The lattice parameter a of TiAlBi2O6 (Fm-3m) as a function of pressure, and where it meets the target

At what pressure does the lattice parameter a of TiAlBi2O6 (Fm-3m) come to 7.7271 Å, within 0.0060 Å? Calculations with PET-OMat-S in UPET 0.3.1 will settle this. The calculations are limited to a fixed set of settings, namely 0, 3, 6 and 9 GPa, and no values in between are available.

At 0 GPa, the starting point, the result is 7.7662 Å. The value so far is too high. Since pressure usually shortens the lattice parameters, the next setting should lie on the side this indicates, and so we take 6 GPa, which gives 7.6861 Å. The straight line through the two most recent results crosses the target close to 2.9 GPa. So we run at 3 GPa, the nearest setting, and get 7.7252 Å. This is within the tolerance, and the search is complete after three runs.